**Searching among crystals of space group Cm for a chosen Young's modulus**

This search asks which of 9 crystals of space group Cm reaches a Young's modulus of 43.71 GPa, with a tolerance of 3.00 GPa. The calculations use PET-MAD-S 1.6+D3(BJ) in UPET and treat the candidates one by one.

The table below lists the mean nearest-neighbour distance of all candidates, taken from calculations done earlier.

```
candidate      mean nearest-neighbour distance (Å)
Hg4Se3S                                      2.456
Al2Ga2InP5                                   2.368
Al2Ga2InAs5                                  2.457
AlGa2Tl3Se3S3                                2.508
Al2Ga2InSb5                                  2.664
Sb4Te2Se3S                                   2.791
AlGa4Sb3AsP                                  2.493
AlGa2In3Se3S3                                2.480
Al2Ga2InN5                                   1.917
```

Earlier work on crystals of space group Cm shows a trend that helps here, since a larger mean nearest-neighbour distance tends to come with a lower Young's modulus. Following this trend, we can pick the next candidate more sensibly. We begin with Al2Ga2InN5, whose Young's modulus comes out as 266.81 GPa. To bring the value down toward the target, we pick a crystal with a larger mean nearest-neighbour distance, namely Al2Ga2InSb5 with 2.664 Å. It yields 66.00 GPa. Estimate by straight line: mean nearest-neighbour distance ≈ 2.747 Å. Next Sb4Te2Se3S (2.791 Å): 44.21 GPa. This crystal therefore meets the target of 43.71 GPa within the tolerance, and the search stops after three runs.